**Finding the biaxial strain in the (10-10) plane at which Al11InO17 (P6_3/mmc) reaches a target density**

At which biaxial strain in the (10-10) plane does the density of Al11InO17 (P6_3/mmc) reach 3.55 g/cm³, within 0.01 g/cm³? Runs with r2SCAN in the unnamed plane-wave code answer this. The available settings are -1, 0, +1 and +2 %. No other setting can be run.

The search begins at 0 %, with a result of 3.66 g/cm³. It is known that stretching a crystal usually lowers its density. Because the current value is too high, the next run used +2 % and obtained 3.56 g/cm³. Since the result is within the tolerance, the search ends.